Searching films that contain lead for a target band gap

Which of 12 films that contain lead has a band gap of 0.45 eV, within 0.05 eV? Each candidate is calculated in turn. The calculations use r2SCAN in VASP.

The mean nearest-neighbour distance of every candidate is known from earlier calculations. It is listed below.

| candidate | crystal structure | film | mean nearest-neighbour distance (Å) |
|---|---|---|---|
| SnPb2Se3(100) | I4/mmm | 4.3 Å | 2.822 |
| Sn2Pb3Se4S(11-20) | R3m | 4.2 Å | 2.752 |
| Pb2TeS(11-20) | R-3m | 8.9 Å | 2.822 |
| AgPbAsS3(001) | P2_1/c | 7.2 Å | 2.406 |
| LiGaPb2O6(10-10) | P-31m | 14.0 Å | 1.974 |
| BaPb3(0001) | R-3m | 22.9 Å | 3.372 |
| MgPbSeS(11-20) | P-6m2 | 7.9 Å | 2.642 |
| Cd2Pb3Se5(010) | C2/m | 9.0 Å | 2.835 |
| SnPbTeSe(100) | P4/nmm | 8.8 Å | 2.892 |
| PbTe(001) | rock salt | 16.1 Å | 3.141 |
| CdPbSeS(11-20) | P3m1 | 6.1 Å | 2.610 |
| Pb3Se2S(001) | Immm | 19.2 Å | 2.949 |

Earlier results for films that contain lead show a trend. Those with a larger mean nearest-neighbour distance mostly have a smaller band gap. This guides the choice. The rule applies only to films that contain lead.

The first candidate is Sn2Pb3Se4S(11-20). Its band gap comes out at 1.56 eV. Too high. The next pick is BaPb3(0001), whose mean nearest-neighbour distance is larger, at 3.372 Å. The result is 0.00 eV. The last two results define a straight line. It reaches the target at a mean nearest-neighbour distance of roughly 3.193 Å. PbTe(001), at 3.141 Å, is the nearest remaining crystal. It yields 1.17 eV. The search ends without a match. The results so far and the search rule put the wanted mean nearest-neighbour distance between 3.141 Å and 3.372 Å. No untried candidate falls in that range. The closest result came from BaPb3(0001), at 0.00 eV. The search took three runs.